Finding the biaxial strain in the (001) plane that gives InCuSe2 (I-42d) a chosen volume per atom

The aim is to find the biaxial strain in the (001) plane at which InCuSe2 (I-42d) has a volume per atom of 24.085 Å³, within 0.020 Å³. Method: PBEsol in Quantum ESPRESSO. The available settings are -1.5, -0.75, 0, +0.75 and +1.5 %, and no others can be run.

At -1.5 % the result is 23.757 Å³. The current value is too low. It is known that stretching a crystal usually gives it more volume. This points to 0 %, and the run there gives 24.027 Å³. The direction holds, so the next run continues to +0.75 %. It gives 24.097 Å³. Close enough to the target. Search finished after three runs. Between the runs, the target of 24.085 Å³ lies at about +0.621 %.